The question is at which share of Al replaced by In the maximum zone-centre vibration frequency of AlN (zinc blende) reaches 680.64 cm⁻¹, within 8.00 cm⁻¹. Calculations with N12 in VASP 6.6.1 provide the answer. Only the settings 0, 25, 50 and 75 % can be examined, as the runs are restricted to these values.

The first calculation, at 75 %, gives 642.25 cm⁻¹.
With the first run placed at one end of the range of settings and its result too low, the remaining candidates all lay on one side, and the following run, at 25 %, gave 694.73 cm⁻¹.
The straight line connecting the two latest results crosses the target at about 38 %, and the nearest available choice, 50 %, gives 656.60 cm⁻¹.
The neighbouring settings 25 % and 50 % enclose the target of 680.64 cm⁻¹, yet both results miss it by more than the tolerance. The best available choice is therefore 25 %, which gives 694.73 cm⁻¹. A straight line between the two results meets the target near 34 %.

All runs mentioned in the preceding account are summarized below in their original order.

```
share replaced (%),max. vibration at Γ (cm⁻¹)
75,642.25
25,694.73
50,656.60
```